Matching a wanted electron affinity within films that contain gallium

The target is an electron affinity of 4.99 eV, within 0.07 eV, and the candidates are 15 films that contain gallium. Calculations with HSE06@PBE in GPAW 26.7.0 are run for one candidate after another. The calculations start from structures that were relaxed earlier with PBEsol.

Previous calculations have determined the band gap of each candidate. These values are collected in the table below.

```
candidate	crystal structure	film	band gap (eV)
Ga3SbAs2(010)	Cc	10.7 Å	1.37
Ga3AsP2(11-20)	P3m1	7.8 Å	1.77
LiGaSeS(100)	Pmn2_1	3.9 Å	3.38
Ga2SeS(100)	Pmn2_1	7.5 Å	2.07
AlGaAsP(11-20)	–	8 Å, As at the surface	1.73
GaInO3(001)	C2/m	11.8 Å	2.15
AlGaInP3(110)	C222_1	5.3 Å	1.68
Al3Ga2AsP4(010)	Cm	5.8 Å	1.06
Ga2In2AsP2N(11-20)	–	8 Å, N at the surface	1.68
Li3AlGa2O6(010)	C2/m	13.0 Å	4.43
AlGaO3(110)	C2/m	5.8 Å	4.77
GaBP2(11-20)	P3m1	5.2 Å	0.72
AlGaIn2As4(010)	Cm	10.4 Å	1.40
Al2GaN3(100)	Cmc2_1	4.7 Å	3.04
Al2GaInN4(010)	Cm	8.1 Å	2.62
```

The choice of candidates is guided by earlier results for films that contain gallium: there, a larger band gap mostly comes with a smaller electron affinity.

For the first candidate, LiGaSeS(100), the calculation gives 3.27 eV.

Because the value is too low, the search turns to GaBP2(11-20), which has a smaller band gap (0.72 eV). The calculation gives 5.04 eV.

This crystal is the one that was looked for, so the search ends here.